Calculations with PBEsol in SIESTA are used to determine the strain along [0001] under uniaxial stress at which CuSn (NiAs type) has a mean nearest-neighbour distance of 2.617 Å, to within 0.001 Å. No settings other than 0, +0.75, +1.5 and +2.25 % were considered in the runs.

At 0 %, the initial run returns 2.588 Å. The current value is too low, and the physics offers a clear guide here: stretching a crystal usually moves its atoms apart. Following this, the search turns to +1.5 %, where the value is 2.607 Å. A linear estimate from the last two results places the target near +2.29 %. We therefore run at +2.25 %, the closest available setting, and obtain 2.617 Å. That result is close enough to the target, so no further runs are needed. In total the search took three runs.